The aim is to identify, among 12 crystals that contain selenium, one whose mean nearest-neighbour distance equals 2.54 Å within 0.02 Å. Each candidate is calculated separately in UPET 0.3.1 using PET-OMAD-S+D3(BJ).

For all candidates, the mean atomic mass is available in advance, as shown below.

```
candidate          mean atomic mass (u)
YAgSe2 (P3m1)                     88.68
Sc2GeTe3Se (Imm2)                 89.19
BiAsTe2Se (R3m)                  123.61
Mo2Se3S (P-6m2)                   76.81
GaBiSeO6 (P312)                   50.41
Cd5Te3Se2 (I-4m2)                110.28
ZnCu2SnSe2S2 (P1)                 66.66
SiSe2 (P6_222)                    62.01
AlCuSe2 (I-42d)                   62.12
HgSe (wurtzite)                  139.78
W3MoSe5S3 (Cm)                    94.88
Zn2Cd2Te3Se (C2)                 102.17
```

In earlier results for crystals that contain selenium, those with a higher mean atomic mass have, for the most part, a larger mean nearest-neighbour distance. The selection of candidates takes this into account.

Calculated first, Cd5Te3Se2 gives a mean nearest-neighbour distance of 2.68 Å.

With the value too high, W3MoSe5S3 is chosen next for its lower mean atomic mass of 94.88 u. The calculation returns 2.44 Å.

The straight line defined by the last two results meets the target at a mean atomic mass of approximately 101.30 u. The next calculation is therefore for Zn2Cd2Te3Se, whose mean atomic mass of 102.17 u is the closest available, and it gives 2.54 Å.

This crystal therefore meets the target of 2.54 Å within the tolerance and is the one sought.